GeSn3O8 (Pmmm): adjusting biaxial strain in the (001) plane to obtain a required minimum direct gap

The minimum direct gap of GeSn3O8 (Pmmm) is to be brought to 0.65 eV, within 0.02 eV, by adjusting the biaxial strain in the (001) plane. All runs use LDA in SIESTA. The structures used here are those obtained from an earlier relaxation with PBEsol. Results can be obtained at -1.5, -1, -0.5 and 0 %. Intermediate or additional settings are not available.

Starting at 0 %, the value obtained is 0.43 eV. An extreme setting was used for the first run, and the resulting value fell short of the target. The remaining settings all lie on one side of it. Of these, -0.5 % came next and gave 0.54 eV. A linear estimate from the last two results places the target near -1.00 %. At -1 %, the closest setting available, the value is 0.65 eV. This lies within the tolerance, and the search ends here.

All runs are summarised in the following table in chronological order.

```
strain (%)  minimum direct gap (eV)
0                              0.43
-0.5                           0.54
-1                             0.65
```